Finding the right share of Ga replaced by Al for a chosen mean nearest-neighbour distance in Ga3Tl3TeSe5 (Cm)

The aim is to find the share of Ga replaced by Al that gives Ga3Tl3TeSe5 (Cm) a mean nearest-neighbour distance of 2.5074 Å, within 0.0006 Å. This is worked out with a series of calculations using r2SCAN+D3(BJ) in VASP. Only 0, 33.3, 66.7 and 100 % are available as settings for the runs.

We start at 100 % and get 2.4959 Å. The opening run sat at one end of the range of settings, and its value was too low. With only one direction left to explore, we move to 66.7 %, which produces 2.5019 Å.

A linear estimate from the last two runs points to about 36 %. The nearest setting we can use is 33.3 %, and it gives 2.5074 Å. This meets the target of 2.5074 Å within the tolerance, so no further runs are needed. In all, the search took three runs.

Here is the full list of runs, set out in the order in which they were made.

| share replaced (%) | mean nearest-neighbour distance (Å) |
|---|---|
| 100 | 2.4959 |
| 66.7 | 2.5019 |
| 33.3 | 2.5074 |